This search looked for a crystal among 10 films with (11-20) faces that contain tin with an electron affinity of 3.438 eV, within 0.030 eV. The electron affinity was computed one candidate at a time, with PBE in GPAW 26.7.0. From earlier calculations, the band gap of every candidate was already known. These values are listed below.

| candidate | crystal structure | film | band gap (eV) |
|---|---|---|---|
| Rb2SnF6(11-20) | P-3m1 | 9.3 Å | 4.92 |
| MgSnN2(11-20) | P3m1 | 6.9 Å | 0.43 |
| MgSnBi2(11-20) | R3m | 4.8 Å | 0.60 |
| SiSn3(11-20) | R3m | 4.5 Å, H-capped | 1.55 |
| Sn2SbCl(11-20) | R-3m | 4.5 Å | 0.48 |
| SnPbTeSe(11-20) | R3m | 4.5 Å | 1.12 |
| MgSnTeC(11-20) | R3m | 5.8 Å | 0.34 |
| Si2GeSn(11-20) | R3m | 8.2 Å, H-capped | 1.13 |
| Ge2SnPb3C2(11-20) | P3m1 | 4.1 Å | 0.48 |
| GeSn(11-20) | R-3m | 6.6 Å, H-capped | 0.76 |

Among films with (11-20) faces that contain tin, a larger band gap had mostly come with a smaller electron affinity in earlier results, so this trend was followed when picking candidates.

I started with MgSnTeC(11-20), which gave 4.153 eV. Since the result was above the target, I moved to a larger band gap and took SiSn3(11-20) (1.55 eV). This gave 3.448 eV. This matched the target of 3.438 eV, and the search was stopped.